We search for the biaxial strain in the (001) plane that brings the band gap of K2Li3GaO4 (P2_1/c) to 3.57 eV ± 0.01 eV. All runs use RPBE in SIESTA. The geometries used here come from a prior PBE relaxation. Calculations can be done at -1.6, -0.8, 0, +0.8 and +1.6 % only.

A first calculation at 0 % yields 3.63 eV. Too high. A second run at -1.6 % is needed to see the trend. It gives 3.74 eV.

From a straight line through the last two points, the target lies at about +0.87 %. The run at +0.8 % gives 3.57 eV. This value is within the tolerance of the target. The search took three runs in total.